Problem: at which biaxial strain in the (0001) plane does the minimum direct gap of SiC (wurtzite) reach 4.5 eV, within 0.1 eV? We answer this with calculations using revPBE in PySCF. The crystal structures were relaxed beforehand with PBEsol. Runs are possible only at the settings -1.5, 0, +1.5 and +3 %.

A first calculation at 0 % yields 4.3 eV. We are below the target. To find the direction, we make a second run at +3 %. It yields 3.9 eV. From the last two points, a straight line predicts the target at roughly −1.5 %. We choose −1.5 %, which is closest. The result is 4.5 eV. This is within the tolerance. The search ends here.